At which strain along [11-20] under uniaxial stress does the volume per atom of AlInP2 (R3m) reach 23.69 Å³, within 0.01 Å³? This section answers the question with PBE calculations in Quantum ESPRESSO 7.5. Calculations are available only at 0, +0.75, +1.5 and +2.25 %.

The first run, at +0.75 %, gives 23.61 Å³. So far the value is too low. It is known that stretching a crystal usually gives it more volume. The next run accordingly used +2.25 % and obtained 23.77 Å³. From a linear estimate through the last two points, the target lies at about +1.50 %. The next run therefore uses +1.5 % and gives 23.69 Å³. With this result inside the tolerance, the search is complete.